Which of 10 crystals of three elements has a maximum zone-centre phonon frequency without LO shift of 269.3 cm⁻¹, within 20.0 cm⁻¹? We calculate maximum zone-centre phonon frequency without LO shift for one candidate at a time, at the PET-MAD-S 1.6 level with UPET 0.3.1. For each candidate, the mean nearest-neighbour distance from earlier calculations is shown below.

```json
[
  {"candidate": "In2TeSe", "structure": "R-3m", "mean nearest-neighbour distance (Å)": 2.9960},
  {"candidate": "HfWN", "structure": "Cm", "mean nearest-neighbour distance (Å)": 2.1194},
  {"candidate": "Li3AuF4", "structure": "I4/mmm", "mean nearest-neighbour distance (Å)": 2.1072},
  {"candidate": "AlTlBi2", "structure": "P4/mmm", "mean nearest-neighbour distance (Å)": 3.2242},
  {"candidate": "Hg4Se3S", "structure": "P3m1", "mean nearest-neighbour distance (Å)": 2.6414},
  {"candidate": "Zn4WO7", "structure": "F-43m", "mean nearest-neighbour distance (Å)": 1.9148},
  {"candidate": "NaSrP", "structure": "P-62m", "mean nearest-neighbour distance (Å)": 3.0126},
  {"candidate": "K2InAs", "structure": "P6_3/mmc", "mean nearest-neighbour distance (Å)": 3.2528},
  {"candidate": "GaInP2", "structure": "R3m", "mean nearest-neighbour distance (Å)": 2.4090},
  {"candidate": "SrHfAs6", "structure": "Cm", "mean nearest-neighbour distance (Å)": 2.5768}
]
```

Earlier results for crystals of three elements indicate that those with a larger mean nearest-neighbour distance mostly have a lower maximum zone-centre phonon frequency without LO shift, which is used to guide the search. The first candidate, Zn4WO7, gives a maximum zone-centre phonon frequency without LO shift of 799.0 cm⁻¹. Next is NaSrP, whose mean nearest-neighbour distance of 3.0126 Å is larger. Its result is 253.8 cm⁻¹. Since this agrees with the target of 269.3 cm⁻¹, the search ends with this crystal.